## Candidates among point defects in crystals that contain selenium for a required change in volume per atom

The question is which of 13 point defects in crystals that contain selenium has a change in volume per atom of -0.7 %, within 0.1 %. Candidates were calculated one after another with PBE+D3(BJ) using GPAW.

The candidates are listed below together with their distance to the site's neighbours, as determined in earlier calculations.

```
candidate	crystal structure	defect	mean distance to neighbours (Å)
W4Se5S3	P3m1	20% Cl	2.5840
W3Se2S4	P3m1	I-doped, cell of 36 atoms	2.7991
NbWSeS3	Pmm2	16.7% P	2.4404
Ga4Se3S	P3m1	Ge-doped, −2.4% biaxial strain in the (0001) plane, cell of 32 atoms	2.5176
GaInTeSe	P-6m2	25% Bi	2.9870
BiSeI	Pnma	25% As	2.8071
WTeSe	P-6m2	Bi-doped, cell of 24 atoms	2.8410
HfSn2SeS5	P3m1	5% Sb	2.9255
GaIn3Se2S2	R3m	Bi-doped, cell of 32 atoms	2.9137
Mo2Se3S	P3m1	Br-doped, cell of 24 atoms	2.6211
Al4Se3S	P3m1	Fe-doped, cell of 32 atoms	2.3870
Sn2SeS3	P3m1	As-doped, +1% biaxial strain in the (0001) plane, cell of 24 atoms	2.7028
WMoSe3S	P3m1	P-doped, cell of 24 atoms	2.4293
```

For point defects in crystals that contain selenium, earlier results indicate that the change in volume per atom is mostly larger where the distance to the site's neighbours is larger. This was taken into account when the candidates were chosen.

The calculation for Fe-doped Al4Se3S, taken first, gave -1.2 %.

As the value fell short of the target, NbWSeS3 with 16.7% P, whose distance to the site's neighbours is larger at 2.4404 Å, was calculated next and gave -0.7 %.

With -0.7 %, NbWSeS3 with 16.7% P lies within the tolerance of the target. The search required two runs.